This entry looks for the shear strain between [001] and [100] at which InCuSe2 (I-42d) has a minimum direct gap of 0.70 eV, within 0.01 eV. The runs use HSE06 in VASP. All calculations start from structures that had been relaxed with r2SCAN. Only 0, +1.8, +3.6 and +5.4 % can be used as settings.

The first run, at +5.4 %, gives 0.65 eV. An extreme setting was tried first. The value it gave was too low. Only one direction is left open. With +3.6 %, the value is 0.70 eV. That is within the allowed distance from 0.70 eV. The search is complete.